**Screening crystals of space group P3m1 by effective electron mass**

Our target is an effective electron mass of 0.95 mₑ, within 0.01 mₑ, among 13 crystals of space group P3m1. The effective electron mass is calculated one crystal at a time with LDA in CP2K 2026.2. Before these calculations, the crystal structures were relaxed with a different method, PBEsol.

Earlier calculations give us the band gap of every candidate, listed below.

```json
[
  {"candidate": "Ga2InN3", "band gap (eV)": 0.4},
  {"candidate": "ScAl3Ga2N6", "band gap (eV)": 2.7},
  {"candidate": "Mg6Te2SeS3", "band gap (eV)": 1.1},
  {"candidate": "SiC", "band gap (eV)": 2.0},
  {"candidate": "ScGa4BN6", "band gap (eV)": 2.3},
  {"candidate": "Pb6Te2SeS3", "band gap (eV)": 0.7},
  {"candidate": "SiSnC2", "band gap (eV)": 1.1},
  {"candidate": "Al3SbAs2", "band gap (eV)": 0.4},
  {"candidate": "Mg6SeS5", "band gap (eV)": 2.4},
  {"candidate": "ScAlIn2N4", "band gap (eV)": 1.0},
  {"candidate": "ZnCd3Te4", "band gap (eV)": 0.7},
  {"candidate": "MgHgS2", "band gap (eV)": 0.6},
  {"candidate": "Cd4SiGeO8", "band gap (eV)": 0.9}
]
```

For crystals of space group P3m1, earlier results suggest a simple rule: a larger band gap mostly means a larger effective electron mass. We follow it here.

First up is Mg6SeS5, with an effective electron mass of 0.22 mₑ. Below the target, so we choose ScAl3Ga2N6, whose band gap of 2.7 eV is larger, and obtain 0.95 mₑ. Close enough to 0.95 mₑ. This crystal is the one we were after.